There are 12 crystals of three elements to choose from. We look for one with an effective electron mass of 0.58 mₑ, within 0.02 mₑ. The effective electron mass is calculated with r2SCAN in GPAW, one candidate at a time.

We start from known values. The table shows the band gap of each candidate, taken from earlier calculations.

<table>
<tr><th>candidate</th><th>band gap (eV)</th></tr>
<tr><td>NaNO2 (Imm2)</td><td>2.853</td></tr>
<tr><td>LiBiTe2 (I4_1/amd)</td><td>0.453</td></tr>
<tr><td>NaAlSe2 (I-42d)</td><td>3.340</td></tr>
<tr><td>ScGaN2 (R-3m)</td><td>1.863</td></tr>
<tr><td>RbNaH2 (P4/mmm)</td><td>2.504</td></tr>
<tr><td>MgCd7Se8 (P3m1)</td><td>1.211</td></tr>
<tr><td>Cd4HgTe5 (I-4)</td><td>0.830</td></tr>
<tr><td>SnCO4 (P321)</td><td>1.524</td></tr>
<tr><td>ScAlN2 (P-6m2)</td><td>2.247</td></tr>
<tr><td>BeSO4 (I-4)</td><td>7.822</td></tr>
<tr><td>Li6SbAs (P4/mmm)</td><td>1.214</td></tr>
<tr><td>TlGeI3 (R3m)</td><td>1.090</td></tr>
</table>

The choice is guided by earlier results for crystals of three elements. In those, the band gap and the effective electron mass mostly increase together. A larger band gap therefore points to a larger effective electron mass. First comes Li6SbAs. The calculated effective electron mass is 0.34 mₑ. We are below the target. Next is ScGaN2, with a larger band gap of 1.863 eV. Its result is 0.51 mₑ. Draw a straight line through the last two points. It meets the target at a band gap of about 2.130 eV. We take ScAlN2, with 2.247 eV, which gives 0.58 mₑ. The tolerance is met. We have found the crystal we were looking for.